The density of TiFe2Sn (Heusler) is to reach 8.395 g/cm³, within 0.010 g/cm³, by a suitable choice of biaxial strain in the (001) plane. Calculations with PBEsol in CP2K 2026.2 find it. We may compute the crystal at -1, -0.5, 0, +0.5 and +1 % and at no other setting.

The first run, at 0 %, gives 8.511 g/cm³. With the value too high and given that stretching a crystal usually lowers its density, the search moves to +1 %. Result: 8.402 g/cm³. The result meets the target 8.395 g/cm³ within the tolerance, so no further run is needed.